## Dependence of the volume per atom of TaNbO4 (Cmmm) on pressure

Question: at which pressure does the volume per atom of TaNbO4 (Cmmm) reach 11.29 Å³, within 0.04 Å³? The answer is obtained from MACE-MPA-0 calculations in MACE 0.3.16. Calculations are available only at 0, 5, 10 and 20 GPa.

An initial calculation at 0 GPa gives 12.14 Å³. It is known that pressure lowers the volume per atom. As the value so far is too high, the search continued with 5 GPa. The result was 11.88 Å³. A straight line through the last two runs reaches the target at about 16.3 GPa. The nearest available setting is 20 GPa, which gives 11.31 Å³. This is within the tolerance of the target, and the search ends.